Finding the biaxial strain in the (001) plane that gives Mn2ZnO4 (Imma) a chosen in-plane stress

This section asks what biaxial strain in the (001) plane brings the in-plane stress of Mn2ZnO4 (Imma) to -0.531 GPa. A tolerance of 0.100 GPa applies, and the calculations use PET-OMat-S in UPET. Runs can be carried out at -1, -0.5, +0.5 and +1 %, and at no other setting.

The initial run is made at +0.5 % and gives 0.695 GPa. Because more stretching needs more tensile stress, the search can respond to a value that is too high in a definite way. It continues with -1 %. That run gives -1.221 GPa.

The last two runs define a straight line that meets the target at roughly -0.46 %. The setting -0.5 % lies closest to this. It gives -0.535 GPa. The target of -0.531 GPa is thus met within the tolerance. The search ends after three runs.